Among 12 crystals that contain gallium, I am looking for one with a formation energy of −1.389 eV/atom, within 0.060 eV/atom. I calculate the formation energy one candidate at a time with r2SCAN in VASP. I start from earlier calculations, which give the mean nearest-neighbour distance for every candidate:

| candidate | structure | mean nearest-neighbour distance (Å) |
|---|---|---|
| AlGaIn6Te8 | Amm2 | 2.8412 |
| AlGa3Sb3P | R3m | 2.5119 |
| AlGa3Cu4O8 | C2/m | 1.8846 |
| Ti3GaN4 | Pm-3m | 2.1275 |
| Li3Ga | Fm-3m | 2.7470 |
| Sr2TaGaO6 | I4/m | 2.1152 |
| Al2Ga4As3P3 | Pm | 2.3919 |
| Ga2BP3 | Imm2 | 2.1117 |
| YScGaN3 | Imm2 | 2.2024 |
| ScTaGa2Ni2 | Pmc2_1 | 2.4945 |
| GaP | P4_2/mnm | 2.3410 |
| Sr3Ga2S6 | I4/mmm | 2.5172 |

I used a trend from earlier results for crystals that contain gallium. Those with a larger mean nearest-neighbour distance mostly also have a higher formation energy. First I calculated ScTaGa2Ni2, and the formation energy is −0.496 eV/atom. Since the result is too high, I moved to Ti3GaN4, whose mean nearest-neighbour distance is smaller at 2.1275 Å. The result is −1.415 eV/atom. This crystal meets the target of −1.389 eV/atom, and I stopped the search here.